The question addressed here is which biaxial strain in the (110) plane yields a density of 8.33 g/cm³ for LaGdAg4Sn4 (P4mm), within 0.01 g/cm³. It is answered by PBEsol calculations in VASP. Runs can be carried out at -1, 0, +1 and +2 % and at no other settings.

Starting at 0 %, the calculation yields 8.52 g/cm³. It is known that stretching a crystal usually lowers its density. With the value so far too high, +2 % was therefore calculated next, giving 8.33 g/cm³. This result meets the target within the tolerance. The search was accordingly concluded, two runs having been made in all.